This section determines the pressure at which the lattice parameter a of Ag2AuBi2 (Cmce) reaches 10.473 Å, within 0.005 Å. The answer is obtained from PBEsol calculations in VASP 6.6.1. The available runs are restricted to the settings 0, 0.5, 1 and 2 GPa.

The search starts at 2 GPa, where the result is 10.393 Å.

It is known that pressure usually shortens the lattice parameters. With the present value too low, the appropriate next setting is 0.5 GPa, and it gives 10.473 Å.

This meets the target within the tolerance, and the search is concluded.